Sc2O3 (R-3c) and share of Sc replaced by Ga: a step-by-step search for a wanted mean nearest-neighbour distance

Here we search for the share of Sc replaced by Ga that brings the mean nearest-neighbour distance of Sc2O3 (R-3c) to 1.9859 Å, to within 0.0050 Å. Each trial is a calculation with PBEsol in GPAW. Only 0, 25, 50, 75 and 100 % are available as settings for the runs, and any answer must be chosen from among them.

A first run at 25 % gives us 2.0190 Å. So far the result is too high. With only one point we do not know which way the setting should move, so a second run at 75 % follows, giving 1.9732 Å. A straight line through the last two runs reaches the target at about 61 %. The nearest setting available is 50 %, and it gives 1.9854 Å. That result is close enough to the target, 1.9859 Å, and the search ends after three runs.